Using CP2K 2026.2 with PBE+D3(BJ), I determine which of 11 crystals of space group Cm that contain phosphorus has a formation energy of -0.2854 eV/atom, to within 0.0300 eV/atom, by calculating one candidate after another.

Known values of the mean nearest-neighbour distance, from earlier calculations, for each candidate:

| candidate | mean nearest-neighbour distance (Å) |
|---|---|
| AlB5PN5 | 1.5206 |
| GaB4P5 | 1.9939 |
| Ga2In4As3P3 | 2.5073 |
| InB5PN5 | 1.5505 |
| Al4B4P7N | 1.9902 |
| Ga3In2As3P2 | 2.4441 |
| In5SbAs3P | 2.6386 |
| Ga4As3P | 2.4111 |
| GaB5PN5 | 1.5246 |
| Al4In4P7N | 2.3085 |
| Li3PSeS3 | 2.2014 |

Among crystals of space group Cm that contain phosphorus, a larger mean nearest-neighbour distance has mostly gone with a higher formation energy in earlier results. I let this guide my choice.

1. Run 1: AlB5PN5, with a formation energy of -0.9230 eV/atom.
2. The last value is too low. I continue with Al4In4P7N, whose mean nearest-neighbour distance of 2.3085 Å is larger, and get -0.3493 eV/atom.
3. Linear estimate from the last two results: the target at a mean nearest-neighbour distance near 2.3963 Å. The closest remaining candidate is Ga4As3P, with 2.4111 Å, and it yields -0.3182 eV/atom.
4. I estimate with a straight line through the last two results that the target lies at a mean nearest-neighbour distance of about 2.5193 Å. The nearest remaining candidate, Ga2In4As3P3 (2.5073 Å), gives -0.2274 eV/atom.
5. The linear estimate points to a mean nearest-neighbour distance of about 2.4459 Å. I take Ga3In2As3P2, whose mean nearest-neighbour distance of 2.4441 Å is nearest among the remaining ones, and get -0.2766 eV/atom.

This is the crystal sought. The search is complete.